This memo covers a search through 11 crystals of space group Imma for a formation energy of -0.7039 eV/atom, with a tolerance of 0.0900 eV/atom. I run PBE calculations in VASP 6.6.1 on one candidate at a time.

From earlier calculations I already have the mean nearest-neighbour distance of every candidate. They are listed here.

| candidate | mean nearest-neighbour distance (Å) |
|---|---|
| LaGaSe3 | 2.692 |
| ZrNbMn | 2.708 |
| LiMnFeO4 | 1.919 |
| PdGeO2 | 2.055 |
| AlInO3 | 1.959 |
| MgF2 | 1.923 |
| TiMo | 2.681 |
| Ag2IBr | 2.944 |
| NbVC2 | 2.148 |
| TiSnS4 | 2.482 |
| Mg3ZnO4 | 2.121 |

My choice follows a trend from earlier results for crystals of space group Imma: a larger mean nearest-neighbour distance mostly means a higher formation energy.

First run: Ag2IBr, giving -0.3313 eV/atom. That is too high, so the next candidate should have a smaller mean nearest-neighbour distance. I chose ZrNbMn, whose mean nearest-neighbour distance is 2.708 Å. It gives -0.1004 eV/atom. The result for ZrNbMn moved away from the target, against the rule of thumb, so mean nearest-neighbour distance is not the only factor. I continue the search. Since the result is above the target, I picked a crystal with a smaller mean nearest-neighbour distance: TiMo, at 2.681 Å. It gives -0.1215 eV/atom. The value lies above the target, which points to a smaller mean nearest-neighbour distance. The next candidate is TiSnS4, with 2.482 Å, and it yields -0.7581 eV/atom. This is the crystal I was looking for, so the search ends here.